## Finding a target band gap among crystals that contain sodium

Which of 15 crystals that contain sodium has a band gap of 1.66 eV, within 0.30 eV? I calculate the band gap with mBJ in VASP, one candidate at a time. The crystal structures come from an earlier relaxation with PBEsol. The mean atomic mass of each candidate is already known and listed below.

| candidate | structure | mean atomic mass (u) |
|---|---|---|
| NaTaO3 | P4/mbm | 50 |
| Na7LiO4 | P-43m | 19 |
| NaNbO3 | R3c | 33 |
| Na6S5O | P31m | 26 |
| RbNaSeO4 | P-3m1 | 36 |
| NaLiAs2Se4 | Cm | 62 |
| NaAuSe | P4/nmm | 100 |
| NaBiTeSe | P3m1 | 110 |
| Ba2Na2H3F3 | P-4m2 | 38 |
| NaPb2BiO6 | P4mm | 74 |
| Na2CO3 | C2/m | 18 |
| Na3LiF4 | Pm-3m | 19 |
| NaVS3 | R3c | 34 |
| NaAgH2O2 | P2_12_12 | 27 |
| Na6AsPSe8 | P-4 | 55 |

Earlier results for crystals that contain sodium show that those with a higher mean atomic mass mostly have a smaller band gap. I use this to choose the next candidate.

Starting with NaLiAs2Se4, I find 0.71 eV. The result is below the target. I therefore choose Na6AsPSe8, with a lower mean atomic mass of 55 u, and get 1.48 eV. It matches the target of 1.66 eV within the tolerance, so this is the crystal I was looking for.